**Search over share of In replaced by Al for a chosen lattice parameter a of GaIn4Sb3As2 (Cm)**

The task is to find the share of In replaced by Al at which the lattice parameter a of GaIn4Sb3As2 (Cm) reaches 7.5549 Å, within 0.0200 Å. Calculations with r2SCAN in VASP 6.6.1 answer this. Calculations are available only at 0, 37.5, 50, 87.5 and 100 %.

The first run is at 0 %. It gives 7.6861 Å. A value that is too high came from the first run. That run used a setting at the end of the range. The remaining candidates all lie on one side. 50 % comes next. The result is 7.5012 Å. A linear estimate from the last two runs puts the target near 35 %. The closest setting that can be used is 37.5 %. The run there gives 7.5564 Å. This is within the tolerance. The search ends here.